This search varies the share of N replaced by As for AlGa2N3 (Pm). The target volume per atom is 22.64 Å³, within 0.60 Å³. Each run is a calculation with PBEsol in VASP 6.6.1. Runs are possible only at 0, 33.3, 66.7, 83.3 and 100 %.

First run at 66.7 %. Result: 18.06 Å³. This is too low. The direction is not yet known, so a second run is made at 100 %. It gives 22.79 Å³. The target 22.64 Å³ is met within the tolerance. The search ends here. An interpolation between runs gives about 98.9 % for exactly 22.64 Å³.